### Matching a required band gap among crystals of two elements

Among 11 crystals of two elements, one with a band gap of 0.789 eV, within 0.030 eV, is sought. Calculations use PBE+D2 in ABINIT 10.8.3, one candidate per run. The calculations used structures previously relaxed with PBE+D3(BJ).

The table gives the known mean atomic mass of every candidate.

| candidate | structure | mean atomic mass (u) |
|---|---|---|
| MoS2 | P6_3/mmc | 53.4 |
| MoS2 | R3m | 53.4 |
| Sb2Te3 | R-3m | 125.3 |
| ZnO | rock salt | 40.7 |
| GaS | P6_3/mmc | 50.9 |
| GaS | P-6m2 | 50.9 |
| ZnO | P4_2/mnm | 40.7 |
| ZnO | wurtzite | 40.7 |
| GaS | P6_3mc | 50.9 |
| ZnO | P6_3/mmc | 40.7 |
| MoSe2 | P6_3/mmc | 84.6 |

Among crystals of two elements, a higher mean atomic mass has mostly gone with a smaller band gap in earlier results. The search uses this to choose candidates.

GaS (P6_3/mmc) is calculated first and gives 1.530 eV. To bring the value down, MoSe2 (mean atomic mass 84.6 u, so higher) is tried: 0.722 eV. The result is below target. Next is MoS2 (P6_3/mmc), with a lower mean atomic mass of 53.4 u, giving 0.768 eV. This is close enough to 0.789 eV. The crystal sought has been found after three runs.